# Finding a target minimum direct gap among crystals that contain oxygen

Candidates come from a set of 10 crystals that contain oxygen, and G0W0@PBE calculations in VASP give the minimum direct gap of each in turn until one reaches 7.838 eV, within 0.100 eV. All calculations use structures relaxed beforehand with PBE. The mean atomic mass of each candidate is already known and appears in the table below.

| candidate | mean atomic mass (u) |
|---|---|
| Al2GaInO6 (R3) | 33.45 |
| SiCO4 (I-4) | 17.35 |
| KNbO3 (R3m) | 36.00 |
| Zr3SnO8 (I-42m) | 43.36 |
| ScTaO4 (P2/c) | 48.32 |
| SiO2 (P4_2/mnm) | 20.03 |
| TaNbAl2N4O2 (P1) | 41.58 |
| Ba2LaNbO6 (Fm-3m) | 60.25 |
| LaYAl2O6 (P4/mmm) | 37.78 |
| ScPO4 (I-4) | 23.32 |

For crystals that contain oxygen, earlier results indicate that the mean atomic mass and the minimum direct gap mostly move in opposite directions. The search therefore picks candidates by their mean atomic mass.

1. The first candidate is Zr3SnO8, with a minimum direct gap of 5.090 eV.
2. This is too low, so the next candidate has a lower mean atomic mass: ScPO4, at 23.32 u. It gives 7.359 eV.
3. Joining the last two results by a straight line gives a mean atomic mass of roughly 19.09 u. We take SiO2 (20.03 u), the nearest candidate left, and obtain 7.817 eV.

That identifies the crystal in question, which ends the search after three runs.